Among 9 crystals that contain silver, one with a Young's modulus of 133.95 GPa, within 10.00 GPa, is sought. Candidates are calculated one at a time with PET-OMAD-S in UPET 0.3.1.

The following values of volume per atom for the candidates come from earlier calculations.

```
candidate     structure  volume per atom (Å³)
AgIrRu2            Pmmm                  14.3
ZnCuAgSiSe4         I-4                  22.1
AgPd             P4/mmm                  15.5
AgRu3            P4/mmm                  14.2
Na4Ag4TeSe2S       I4mm                  21.7
AgBiS2             R-3m                  21.2
RbAg3Cl4          Pm-3m                  23.5
MgAg2SnS4           I-4                  23.2
Mg4AgAu3          Im-3m                  17.3
```

For crystals that contain silver, earlier results show that the Young's modulus is mostly lower when the volume per atom is larger, so the next candidate is chosen with that in mind. The search starts with AgRu3, which gives 301.78 GPa. Since the value is too high, AgBiS2 follows, with its larger volume per atom of 21.2 Å³. The result is 54.32 GPa. That lies below the target. Choosing a smaller volume per atom leads to Mg4AgAu3, at 17.3 Å³, which gives 83.34 GPa. That is too low, so a crystal with a smaller volume per atom comes next: AgPd, with 15.5 Å³. It gives 129.89 GPa. AgPd meets the target with 129.89 GPa, after four runs.